Which of 10 crystals of space group P3m1 has a maximum zone-centre phonon frequency without LO shift of 307 cm⁻¹, within 40 cm⁻¹? The maximum zone-centre phonon frequency without LO shift is calculated for one candidate at a time with r2SCAN in VASP.

Earlier calculations give the volume per atom of each candidate:

| candidate | volume per atom (Å³) |
|---|---|
| CaGaGeH | 17.494 |
| CaGaSiH | 17.051 |
| HgPbSe2 | 34.348 |
| GaB2SbAs2 | 18.197 |
| CaGaSnH | 20.314 |
| Al2InBi3 | 34.553 |
| Hg4TeSe2S | 30.213 |
| In2AsP | 27.064 |
| AlIn2AsN2 | 17.653 |
| MgBeCd2Te4 | 31.724 |

Earlier results for crystals of space group P3m1 show that those with a larger volume per atom mostly have a lower maximum zone-centre phonon frequency without LO shift. This guides the choice.

The first candidate is Hg4TeSe2S, with a calculated maximum zone-centre phonon frequency without LO shift of 241 cm⁻¹. The value is below the target, so In2AsP comes next. Its volume per atom, 27.064 Å³, is smaller, and its result is 328 cm⁻¹. This is the crystal that was looked for, after two runs.